Adjusting isotropic strain to reach a chosen pressure in ZnCu (CsCl type)

Calculations with PBEsol in the unnamed code were used to find the isotropic strain that brought the pressure of ZnCu (CsCl type) to −2.1 GPa, within 0.7 GPa. We could run the calculations at -3, -2.5, -2, -1.5, -1, -0.5, +0.5, +1, +1.5, +2, +2.5 and +3 %, and at no other settings.

A first calculation at −1.5 % gave 6.9 GPa. So far the result was too high. It is known that compressing the lattice raises the pressure. On that basis +0.5 % was chosen next. It gave −2.0 GPa. This result was close enough to the target of −2.1 GPa, within the tolerance, and the search was finished.